The task is to find, among 15 crystals of space group P4/mmm, one with a density of 5.2 g/cm³, within 0.3 g/cm³. Candidates are calculated one by one with PBEsol in the unnamed code. For each candidate the mean atomic mass is available in advance:

| candidate | mean atomic mass (u) |
|---|---|
| RbKNb2O6 | 40.64 |
| Fe6CuPt | 74.21 |
| Ti3Ni2Mo | 59.49 |
| AlGa4Co5 | 60.05 |
| PtGeTeSe | 118.57 |
| ScNbSn2O6 | 47.13 |
| ZrAlCN | 36.06 |
| LaCd2Ru2B | 96.11 |
| Ti3W | 81.86 |
| SnPb3Te2S2 | 132.45 |
| TaW2Mo3 | 139.41 |
| Al7Ga | 32.32 |
| Sc2SnPbO6 | 51.18 |
| CuAg2Rh | 95.55 |
| Mg5ZnS6 | 31.61 |

The choice rests on earlier results for crystals of space group P4/mmm. In these, the mean atomic mass and the density mostly rise together.

Start with CuAg2Rh. Result: 10.9 g/cm³.

The last result is too high. So a crystal with a lower mean atomic mass is next: Mg5ZnS6, with 31.61 u. It gives 3.1 g/cm³.

By a linear estimate the target lies at a mean atomic mass near 48.82 u. Among those left, ScNbSn2O6 is closest (47.13 u). Its result: 6.0 g/cm³.

From the last two results, a straight line gives a mean atomic mass of about 42.85 u. The candidate RbKNb2O6, at 40.64 u, is nearest. It gives 5.2 g/cm³.

This crystal matches the target 5.2 g/cm³. The search stops after four runs.